This section searches 9 crystals of two elements for a minimum direct gap of 1.004 eV within 0.200 eV, calculating one candidate at a time with MS2 in VASP 6.6.1. The structures used here are those obtained earlier by relaxation with PBEsol.

The mean atomic mass of each candidate is already known and is listed in the following table.

\begin{tabular}{lrr}
\hline
candidate & structure & mean atomic mass (u) \\
\hline
GeO2 & rutile & 35 \\
CaCl2 & Pnnm & 37 \\
NaCl & rock salt & 29 \\
SiGe & wurtzite & 50 \\
SiO2 & rutile & 20 \\
MgS & rock salt & 28 \\
SiC & zinc blende & 20 \\
FeTe2 & Pnnm & 104 \\
TiO2 & I4\_1/amd & 27 \\
\hline
\end{tabular}

The selection relies on a trend found earlier for crystals of two elements: a higher mean atomic mass mostly accompanies a smaller minimum direct gap.

The search begins with SiO2. Its minimum direct gap is 6.000 eV. Since the value is too high, the search moves to a higher mean atomic mass and takes FeTe2 (104 u), which yields 0.816 eV. Since this crystal matches the target of 1.004 eV, the search concludes with it.